A target in-plane stress of 2.24 GPa for Si3Sn (P3m1), within 0.20 GPa, is approached by varying the biaxial strain in the (0001) plane, with each run computed using revPBE in ABINIT. The search was confined to the discrete settings -1.6, -0.8, +0.8 and +1.6 %.

An initial run at -0.8 % yields -1.24 GPa. +0.8 % was tried next, because the value so far was too low and more stretching needs more tensile stress. It gave 1.19 GPa. Linear estimation based on the last two runs gives a setting of about +1.49 %. The run at +1.6 %, the closest available, results in 2.33 GPa. The result falls within the tolerance, and the search was terminated at this point.